# Finding the biaxial strain in the (001) plane at which HfTa5Si3C3 (Cm) has the required mean nearest-neighbour distance

Calculations with PET-MAD-S 1.6 in UPET 0.3.1 serve to determine the biaxial strain in the (001) plane at which HfTa5Si3C3 (Cm) reaches a mean nearest-neighbour distance of 2.2540 Å, within 0.0008 Å. The accessible settings are limited to -3, -2, -1 and 0 %, and no intermediate values can be run.

The search starts at 0 %, which gives 2.2705 Å. Physically, stretching a crystal usually moves its atoms apart. The value so far being too high, the next run uses −2 % and produces 2.2593 Å. A straight line through the last two runs reaches the target at about −2.9 %. The nearest available setting is −3 %, which gives 2.2540 Å. This is within the tolerance of the target, and the search ends.